# Finding the biaxial strain in the (100) plane at which ZrHfGe2O8 (P2) reaches a target volume per atom

The task is to tune the biaxial strain in the (100) plane for ZrHfGe2O8 (P2) until its volume per atom is 12.29 Å³, give or take 0.01 Å³. Each run is an r2SCAN calculation in GPAW. Only -1, -0.5, 0, +0.5 and +1 % can be used as settings.

At 0 %, the first run gives 12.19 Å³. We try +0.5 % next, because the value is too low and stretching a crystal usually gives it more volume. The run gives 12.24 Å³. Draw a straight line through the last two points. It hits the target near +1.00 %. The next run is at +1 % and gives 12.29 Å³. That is close enough to 12.29 Å³. We stop here.

The table sums up the runs. The rows follow the order of calculation.

| strain (%) | volume per atom (Å³) |
|---|---|
| 0 | 12.19 |
| 0.5 | 12.24 |
| 1 | 12.29 |